Picking a crystal from crystals of three elements by its minimum direct gap

This page records a search among 10 crystals of three elements for a minimum direct gap of 0.990 eV (tolerance 0.100 eV). Calculations were done one by one with LDA in CP2K 2026.2.

Earlier calculations already give the mean nearest-neighbour distance for all candidates. Here they are:

```
candidate,structure,mean nearest-neighbour distance (Å)
B2AsP,Pm,1.9701
AlGa5Sb6,Pm,2.6228
YGaN2,P3m1,2.0087
AlInO3,R3m,1.9751
MgZn2O3,C2/m,2.1013
AlInAs2,R3m,2.4793
LaCuO2,R-3m,1.9421
Al5GaAs6,Pmm2,2.4369
MgGeN2,I-42d,1.9044
CaSO4,Cmcm,1.6219
```

The choice follows a trend seen earlier among crystals of three elements, where a larger mean nearest-neighbour distance mostly goes with a smaller minimum direct gap.

1. First candidate: LaCuO2, with 2.437 eV.
2. Too high. I moved to MgZn2O3, whose mean nearest-neighbour distance is larger at 2.1013 Å, and got 1.765 eV.
3. Above the target, so I went to a larger mean nearest-neighbour distance. Al5GaAs6 (2.4369 Å) gives 1.471 eV.
4. Since the result is above the target, I picked AlInAs2, with a larger mean nearest-neighbour distance of 2.4793 Å. Its result is 0.549 eV.

After four runs, the search ends without a match. Going by the results so far and the rule I used to pick candidates, the crystal I am after should have a mean nearest-neighbour distance between 2.4369 Å and 2.4793 Å, but none of the untried candidates falls in that range. The closest I got was AlInAs2, at 0.549 eV.